### How the density of Ti2Nb2CN3 (Pmmm) responds to strain along [010] under uniaxial stress

We seek the strain along [010] under uniaxial stress for which the density of Ti2Nb2CN3 (Pmmm) equals 6.895 g/cm³ within 0.004 g/cm³. The calculations are done with PET-OMAD-S using UPET. The set of possible settings was limited to -1, -0.5, 0, +0.5 and +1 %.

The starting point is 0 %. It gives 6.873 g/cm³. The result so far is too low. It is known that stretching a crystal usually lowers its density. The next run therefore uses -1 %. It gives 6.916 g/cm³.

Fitting a straight line to the last two runs points to about -0.51 %. We take -0.5 % as the nearest option. The result is 6.895 g/cm³. The tolerance is met, and the search stops after three runs.